## Choosing the biaxial strain in the (100) plane that gives InCuPI (I2_12_12_1) its target strain normal to the plane

We seek the biaxial strain in the (100) plane at which InCuPI (I2_12_12_1) has a strain normal to the plane of -3.8 % (tolerance 0.4 %). The strain normal to the plane is calculated with PBEsol, using VASP. Calculations can only be run at the following settings: -3, -1.5, +1.5 and +3 %.

A first calculation at +1.5 % yields -1.9 %. So far the result is too high, and a crystal that is stretched in a plane usually gets thinner across it. This points to +3 %, where we obtain -4.0 %. This falls within the tolerance, which ends the search.